This section shows how the biaxial strain in the (001) plane needed for an in-plane stress of 1.66 GPa in Pt4Si3Ge (Cmc2_1) can be found by calculation. We accept a deviation of 0.20 GPa and use PBE in CP2K 2026.2. The calculations can be carried out only at the following settings: -1, -0.5, +0.5 and +1 %.

To begin with, we try +0.5 %, and the result is 1.23 GPa. Our result is too low, and we use what is known to decide the next step. As more stretching needs more tensile stress, the appropriate setting is +1 %. With it we obtain 2.41 GPa. The search ends without a setting that meets the tolerance. The target of 1.66 GPa lies between the results for +0.5 % and +1 %, which are neighbouring settings, but neither result is close enough. The closer of the two is +0.5 %, with 1.23 GPa. A straight line between the two results reaches the target at about +0.68 %.